### Tuning the lattice parameter a of NbSi3Ge2C2 (P3m1) by pressure

This section determines, by calculation with PBEsol in GPAW 26.7.0, the pressure that gives NbSi3Ge2C2 (P3m1) a lattice parameter a of 3.013 Å to within 0.002 Å. At settings other than 0, 2, 4 and 6 GPa, no runs could be done.

At 2 GPa, the first calculation yields 3.028 Å. The current result is too high, and pressure usually shortens the lattice parameters. This fixes the side on which the next setting is chosen. At 4 GPa the calculation gives 3.013 Å. The result therefore agrees with the target of 3.013 Å within the tolerance, and no further run is needed.